### A search over pressure for a chosen minimum direct gap of NaBr (rock salt)

For NaBr (rock salt), the question was at which pressure its minimum direct gap would equal 6.5 eV, to within 0.1 eV. Runs with PBE0@PBE in GPAW 26.7.0 were made to answer it. The crystal structures had been relaxed with r2SCAN before these calculations were made. Runs were possible at 0, 1.5, 3 and 6 GPa and at no intermediate or further settings.

The search began at 0 GPa, which gave 6.1 eV. At the outermost setting the value was too low. This left the settings on one side only, and of these 1.5 GPa was taken next. It gave 6.3 eV.

Drawing a straight line through the last two results placed the target near 3.0 GPa. The closest setting available was 3 GPa, and it gave 6.5 eV. This met the target: at 3 GPa, the result was 6.5 eV.

All runs described above are listed below in the order in which they were carried out.

```
pressure (GPa)  minimum direct gap (eV)
0                                   6.1
1.5                                 6.3
3                                   6.5
```